The question is at which biaxial strain in the (0001) plane the mean nearest-neighbour distance of AlGaB2N4 (P3m1) comes to 1.674 Å, within 0.001 Å. It is settled by PBEsol calculations run in VASP. We can run at -4.5, -3, -1.5 and 0 %, nothing in between.

A first calculation at -3 % yields 1.661 Å.

Stretching a crystal usually moves its atoms apart. With the current value too low, that points to 0 %, which gives 1.674 Å. Target reached within the tolerance after two runs, so no further runs are needed.